We looked for a crystal with a density of states near the Fermi level of 0.192 states/eV per atom, within 0.040 states/eV per atom, among 14 crystals that contain tantalum. Each candidate was calculated in turn with r2SCAN in VASP.

The table below lists the mean nearest-neighbour distance of the candidates, taken from earlier calculations.

```
candidate,structure,mean nearest-neighbour distance (Å)
TaNbWSi6,I4mm,2.63
ZrTaN2,P-3m1,2.24
Ta3NbRu4,I4/mmm,2.71
TaAlSiC,R3m,2.24
TaNbP2,P4/mmm,2.52
Ta2ReMoP4,P3m1,2.47
Ta2NbCN2,Pm,2.09
Ta2CuRu,P4mm,2.66
TiTa2NbSi4,Pmm2,2.61
Ta3Nb3Al2,Pmm2,2.63
TaNbW2,P2/m,2.79
TaRu2,P6_422,2.65
TaSi2,P6_422,2.57
Ta2CS,P6_3/mmc,2.30
```

The selection was guided by earlier results for crystals that contain tantalum, in which the density of states near the Fermi level was mostly higher where the mean nearest-neighbour distance was larger. For Ta2CuRu, the first candidate, the density of states near the Fermi level was 0.424 states/eV per atom. This was too high, so a crystal with a smaller mean nearest-neighbour distance was taken next: TaNbP2, whose mean nearest-neighbour distance was 2.52 Å. It gave 0.677 states/eV per atom. With TaNbP2, the search moved away from the target, contrary to the rule of thumb. The mean nearest-neighbour distance clearly did not account for everything, and the search continued. Since the result was too high, the search moved to ZrTaN2, a crystal with a smaller mean nearest-neighbour distance of 2.24 Å. Its value was 0.387 states/eV per atom. The result exceeded the target, and a candidate with a smaller mean nearest-neighbour distance was chosen, Ta2NbCN2 at 2.09 Å. This gave 0.208 states/eV per atom. With this, the crystal in question had been found, and the search concluded.